Our target is a mean nearest-neighbour distance of 1.849 Å for Ga2O3 (C2/m), within 0.001 Å, and the setting to vary is the biaxial strain in the (001) plane. Each run is a PET-MAD-S 1.6 calculation in UPET. Any answer has to come from a short list, since runs are available at -3, -2, -1 and 0 % and nowhere in between.

The opening run is made at 0 % and returns 1.862 Å. Because stretching a crystal usually moves its atoms apart, a value that is too high points towards -2 %. Running that setting yields 1.849 Å. That lies within the tolerance, and no further runs are needed.